We look for a crystal with a volume per atom of 26.25 Å³, within 0.70 Å³. There are 10 crystals of space group I-42m to choose from. Each candidate is calculated on its own, with PET-OMAD-S in UPET. Below is the mean atomic mass of each candidate. These values are already known.

| candidate | mean atomic mass (u) |
|---|---|
| Ga4Bi2SbP | 106 |
| Na3NbO8 | 24 |
| CdCu2SnSe4 | 84 |
| Cu2HgGeTe4 | 114 |
| Ge4SnPb3 | 129 |
| AlIn3Se4 | 86 |
| InB3P4 | 34 |
| Mg2GaAgTe4 | 92 |
| K3AsS4 | 40 |
| Cu3PS4 | 44 |

Which candidate comes next? For crystals of space group I-42m, earlier results help. A higher mean atomic mass there mostly means a larger volume per atom.

The first candidate is InB3P4. The calculation gives 14.30 Å³. This is too low. So we pick a crystal with a higher mean atomic mass: AlIn3Se4, with 86 u. It gives 25.52 Å³. A straight line through the last two results reaches the target at a mean atomic mass of about 89 u. The nearest remaining candidate is Mg2GaAgTe4, with 92 u. We get 31.65 Å³. The target was 26.25 Å³. Based on the results and the rule behind the search, the mean atomic mass of the wanted crystal should lie between 86 u and 92 u. No candidate left to try has a mean atomic mass there. The nearest value came from AlIn3Se4: 25.52 Å³.